# Search of crystals of space group I-42m for a crystal of given formation energy

Question: which of 11 crystals of space group I-42m reaches a formation energy of −1.034 eV/atom, within 0.100 eV/atom? I compute candidates one by one using PBEsol in VASP 6.6.1. Earlier calculations supply the following mean nearest-neighbour distances for the candidates.

| candidate | mean nearest-neighbour distance (Å) |
|---|---|
| TiCdCu2Te4 | 2.5973 |
| CoCu2GeSe4 | 2.3456 |
| KNb2AlO6 | 2.0159 |
| Ga4Sb2AsP | 2.4662 |
| Mn2GaAgSe4 | 2.4667 |
| KLaNb2O6 | 2.1414 |
| LaLuAl2O6 | 1.9873 |
| KPb2BiO6 | 2.2554 |
| Zr3GeO8 | 1.9461 |
| Mn6Ga2Fe6AsP | 2.4934 |
| ZrHfNb2O8 | 2.0482 |

I rely on a trend from earlier results for crystals of space group I-42m: those whose mean nearest-neighbour distance is larger mostly have a formation energy that is higher.

First, Mn2GaAgSe4: −0.322 eV/atom. Too high. I pick CoCu2GeSe4, with a smaller mean nearest-neighbour distance of 2.3456 Å, and get −0.175 eV/atom. For CoCu2GeSe4, the value went the wrong way, which shows that the mean nearest-neighbour distance is only part of the picture. To bring the value down, the next candidate is KPb2BiO6, with a smaller mean nearest-neighbour distance of 2.2554 Å. Its result is −1.072 eV/atom. This crystal fits the requirement. Search complete.